To find which of 10 crystals that contain oxygen has a band gap within 0.1 eV of 2.0 eV, I calculated the candidates in turn with WC, using SIESTA. Here is the formation energy for each candidate, taken from earlier calculations:

| candidate | structure | formation energy (eV/atom) |
|---|---|---|
| SrMn4O8 | R-3m | -2.16 |
| Ta2Cd2O7 | Fd-3m | -2.39 |
| CuCrO2 | R-3m | -1.51 |
| TiWO4 | Pmma | -2.51 |
| Ba4HfSnO8 | C2/m | -3.04 |
| Ba3Ti2SnO9 | Cmmm | -3.11 |
| LuTaO4 | P-4m2 | -3.32 |
| WO3 | P4/ncc | -2.24 |
| Ba2LaSbO6 | C2/m | -2.72 |
| Nb2MoO8 | Cmm2 | -2.47 |

From what we already know about crystals that contain oxygen, a smaller band gap usually comes with a higher formation energy. That guided the next pick.

1. First up was TiWO4, at 0.0 eV.
2. Too low. Next I took LuTaO4, whose formation energy is lower (-3.32 eV/atom), and got 2.0 eV.

So this one fits, and I did not need to look further.